Using VASP with r2SCAN, runs at several values of the pressure are made until the lattice parameter a of Fe2PO5 (I4_1/amd) is within 0.01 Å of 5.28 Å. Runs are available only at the following settings: 0, 2.5, 5 and 10 GPa.

The search starts at 0 GPa, which gives 5.34 Å. So far the result is too high. It is known that pressure usually shortens the lattice parameters, which points the search toward 5 GPa. That run gives 5.31 Å. From a straight line through the two latest results, the target should be reached at roughly 10.0 GPa. At 10 GPa, the nearest setting available, the result is 5.28 Å. This is close enough to 5.28 Å, so no further runs are needed.